We look for the strain along [001] under uniaxial stress that gives SiGeSn2 (P-4m2) a mean nearest-neighbour distance of 2.6274 Å, within 0.0006 Å, using r2SCAN calculations in VASP. The settings that can be run are 0, +1, +2 and +3 %, and nothing in between.

The search begins at +1 %, which gives 2.6238 Å. So far the result is too low, and it is known that stretching a crystal usually moves its atoms apart. The search therefore continues with +2 % and obtains 2.6277 Å. The target of 2.6274 Å is now met within the tolerance, and the search is complete.